This search addresses the biaxial strain in the (0001) plane at which Co4Si3Ge (R3) attains a density of 7.44 g/cm³ (tolerance 0.01 g/cm³), using VASP at the PBEsol level. The search was confined to the discrete settings -1, -0.5, 0, +0.5 and +1 %.

At -1 %, a value of 7.57 g/cm³ is obtained. The current value was too high. Given that stretching a crystal usually lowers its density, a run at -0.5 % was carried out, and 7.53 g/cm³ was found. A linear estimate from the last two runs places the target near +0.62 %, so the closest available setting, +0.5 %, is used next and yields 7.44 g/cm³. This result is within the tolerance, so the search was concluded.